For LaYO3 (P3m1), the change in volume per atom depends on the pressure. This search finds the pressure that gives a change in volume per atom of -6.552 %, within 0.200 %. The calculations are done with PBEsol in VASP. Only the settings 2.5, 5, 7.5 and 10 GPa are available for runs.

The starting setting is 7.5 GPa. The calculated value there is -5.123 %. Since the value is too high, the setting has to change. Which way to change it is unknown after one run. The run at 10 GPa gives -6.568 %. This value lies within the tolerance. The search is complete after two runs.